# Locating the biaxial strain in the (001) plane at which Na2IBr (P4/mmm) reaches a target volume per atom

Calculations with PET-OMat-S in UPET determine at which biaxial strain in the (001) plane the volume per atom of Na2IBr (P4/mmm) comes to 31.229 Å³ within 0.040 Å³. The available settings are limited to -1.5, -1, -0.5 and 0 %.

The search begins at 0 %, which gives 31.490 Å³.

The current value is too high. Since stretching a crystal usually gives it more volume, the next run uses −0.5 % and gives 31.233 Å³.

This value is within the tolerance, which ends the search.